# Share of Se replaced by S and the lattice parameter a of NbW3Se8 (Pm)

Calculations with r2SCAN+D3(BJ) in VASP 6.6.1 are used to find the share of Se replaced by S at which NbW3Se8 (Pm) attains a lattice parameter a of 6.00 Å, to within 0.01 Å. Calculations are available only at the settings 0, 12.5, 62.5, 75 and 100 %.

At 12.5 %, the initial run gives 5.95 Å. As the value falls short of the target and the direction of change is not yet known, a further run at 62.5 % is made. It yields 5.87 Å.

The last step moved in the wrong direction, so the next run is made on the other side, at 0 %. It gives 6.00 Å. The target of 6.00 Å is thereby met within the tolerance, and the search ends after three runs.